The task is to find the biaxial strain in the (001) plane at which Na12CuAgAu2O8 (Amm2) has a mean nearest-neighbour distance of 2.1461 Å, within 0.0020 Å. The runs use PET-OMat-S in UPET. The set of possible settings is fixed. It consists of -3, -2, -1 and 0 %.

A first calculation at −1 % yields 2.1359 Å. Because stretching a crystal usually moves its atoms apart and the current value is too low, the next setting to try is 0 %. This yields 2.1468 Å.

That meets the tolerance, and the search stops after two runs. Interpolation between the runs puts exactly 2.1461 Å at about −0.06 %.